Locating a wanted mean nearest-neighbour distance among crystals of space group Pmn2_1

Which of 11 crystals of space group Pmn2_1 has a mean nearest-neighbour distance of 2.55 Å, within 0.01 Å? The mean nearest-neighbour distance is calculated with PBEsol in GPAW, one candidate at a time.

For every candidate, the mean atomic mass is known in advance. The values are as follows.

| candidate | mean atomic mass (u) |
|---|---|
| Ag3PSe4 | 83.81 |
| FeOF | 30.28 |
| AuPdGe2 | 112.16 |
| CdSe4S | 76.73 |
| InAlSb2 | 96.33 |
| CoPdSiGe | 66.52 |
| CoNiSi2 | 43.45 |
| FeIr2MoB2 | 92.98 |
| CoNiSiGe | 54.59 |
| Sr2Li2TeC | 54.79 |
| CoPtSiGe | 88.68 |

Among crystals of space group Pmn2_1, a higher mean atomic mass has mostly gone with a larger mean nearest-neighbour distance in earlier results, and the search uses this as a guide. Starting with CoNiSiGe, the calculation gives 2.29 Å. The result lies below the target. The next candidate therefore has a higher mean atomic mass: Ag3PSe4, at 83.81 u, which gives 2.37 Å. This is too low, so a crystal with a higher mean atomic mass is next: AuPdGe2, whose mean atomic mass is 112.16 u. It gives 2.55 Å. The crystal therefore meets the condition, and no further candidates need to be checked.